**Screening crystals of three elements for a target maximum zone-centre phonon frequency without LO shift**

I am looking for a crystal among 8 crystals of three elements whose maximum zone-centre phonon frequency without LO shift is 323 cm⁻¹, give or take 20 cm⁻¹. Each candidate is calculated separately with SevenNet-l3i5 in SevenNet.

From earlier calculations I already have the mean nearest-neighbour distance of every candidate. They are listed here.

<table>
<tr><th>candidate</th><th>mean nearest-neighbour distance (Å)</th></tr>
<tr><td>MnNi2Pt (Pmmm)</td><td>2.5521</td></tr>
<tr><td>Hf2TaC3 (P-3m1)</td><td>2.2806</td></tr>
<tr><td>LiSbF6 (R-3)</td><td>1.9550</td></tr>
<tr><td>NbAlRu2 (P4/mmm)</td><td>2.6622</td></tr>
<tr><td>LaMnZn2 (P4/mmm)</td><td>2.7758</td></tr>
<tr><td>Ti3Sn2Sb2 (C2/m)</td><td>2.8153</td></tr>
<tr><td>TiAgRu2 (Heusler)</td><td>2.7140</td></tr>
<tr><td>HfMo2N3 (P6_3/mmc)</td><td>2.2126</td></tr>
</table>

Earlier results for crystals of three elements show that those with a larger mean nearest-neighbour distance mostly have a lower maximum zone-centre phonon frequency without LO shift. This relation guides the choice among the candidates.

1. For LiSbF6, the first candidate, I get 634 cm⁻¹.
2. The value lies above the target, which points to a larger mean nearest-neighbour distance. The next candidate is NbAlRu2, with 2.6622 Å, and it yields 344 cm⁻¹.
3. A straight line through the last two points gives a target mean nearest-neighbour distance of roughly 2.7134 Å. Among those left, TiAgRu2 is closest at 2.7140 Å, and its result is 222 cm⁻¹.

After three runs, I have no candidate to propose. The results and the rule I followed point to a mean nearest-neighbour distance between 2.6622 Å and 2.7140 Å for the wanted crystal, yet every untried candidate lies outside that range. Of the crystals computed, NbAlRu2 came closest, with 344 cm⁻¹.